Which of 17 crystals of three elements has a formation energy of −2.7785 eV/atom, within 0.1000 eV/atom? We compute the formation energy one candidate at a time with SevenNet-l3i5 in SevenNet 0.13.0. Each candidate's mean nearest-neighbour distance, from earlier calculations:

```
candidate,structure,mean nearest-neighbour distance (Å)
Hf2NbN3,P-3m1,2.2340
BaTiO3,Amm2,2.0704
Sn2CO,R-3m,2.4363
TiGe3O6,P4/mmm,2.0301
NbGaO4,P2/c,1.9459
ZrVMo2,P2/m,2.6544
Ni3RuSi4,Pm,2.3199
ZnHgSe2,P3m1,2.5568
CaTiO3,cubic perovskite,2.1051
FeBiI,Pmn2_1,2.6275
TiVGe4,F222,2.6194
Co2NiSi6,P-3m1,2.2988
LuYO3,R-3c,2.1836
Na2ZnO2,P2_1/c,2.1090
NbSb2O6,Pbca,2.0266
Mg4Ta2O9,P321,1.9462
Ga4Sb3As,Amm2,2.5801
```

Earlier results show that, for crystals of three elements, the formation energy is mostly higher when the mean nearest-neighbour distance is larger. This guides which candidate comes next.

The search begins with Ga4Sb3As, at −0.1697 eV/atom. Above the target, hence TiGe3O6 next, whose mean nearest-neighbour distance of 2.0301 Å is smaller. Result: −1.5054 eV/atom. Since the value is too high, we pick Mg4Ta2O9 with its smaller mean nearest-neighbour distance (1.9462 Å) and obtain −2.7110 eV/atom. That is within tolerance. This crystal is the one looked for, and the search ends.